Finding the biaxial strain in the (100) plane that gives ZrPtS4 (P2/m) the band gap I want

Which biaxial strain in the (100) plane brings the band gap of ZrPtS4 (P2/m) to 0.413 eV, within 0.006 eV, can be answered with LDA (VWN) calculations in FLEUR MaX-R8.1, and that is what was done here. These calculations start from structures that had already been relaxed with PBE+D3(BJ). Runs are only possible at -3, -2, -1 and 0 %, so the answer has to come from one of those settings.

A first calculation at 0 % comes out at 0.462 eV. The first run used the setting at the very end of the range, and its result was too high, so the search continued with the settings on the only side left, beginning with -2 %. It gave 0.412 eV.

That is within the tolerance of the target, so the search stops here. Between the runs, an interpolation puts the exact value of 0.413 eV at roughly -1.96 %.